The task is to find, among 11 crystals with the rock-salt structure, one with a linear thermal expansion coefficient at 300 K of 13.95 ×10⁻⁶/K, to within 0.30 ×10⁻⁶/K. Each candidate needs its own LDA calculation in Quantum ESPRESSO 7.5.

Earlier calculations give the Debye temperature for every candidate. We collect these values in the following table.

```
candidate  elastic Debye temperature (K)
YS                                 396.7
SrSe                               275.7
PbTe                               193.1
ZnO                                515.2
AgCl                               151.1
ScS                                524.8
LaSe                               258.1
SrO                                454.4
SrTe                               217.8
CaS                                478.9
BaS                                260.1
```

For crystals with the rock-salt structure, previous calculations show that Debye temperature and linear thermal expansion coefficient at 300 K mostly move in opposite directions. A higher Debye temperature thus points to a smaller linear thermal expansion coefficient at 300 K, and we choose accordingly.

For ScS, the first candidate, you obtain 11.39 ×10⁻⁶/K.

That is too low, so the next candidate has a lower Debye temperature: YS, with 396.7 K. It gives 10.01 ×10⁻⁶/K.

Contrary to the rule, YS moves away from the target. So the Debye temperature is only part of the picture, and the search goes on. To raise the value, you take SrTe, with a lower Debye temperature (217.8 K), and obtain 14.16 ×10⁻⁶/K.

That matches the target of 13.95 ×10⁻⁶/K, and the search ends after three runs.